At what strain along [010] under uniaxial stress is the volume per atom of BaSiN2 (Cmce) equal to 15.59 Å³, within 0.01 Å³? We answer with PBE runs in VASP. Only the settings -1, 0, +1 and +2 % can be used for runs.

At 0 %, the first run gives 15.68 Å³.

So far the result is too high, and stretching a crystal usually gives it more volume. This points to -1 %, which gives 15.59 Å³.

The result meets the target 15.59 Å³ within the tolerance, so no further run is needed.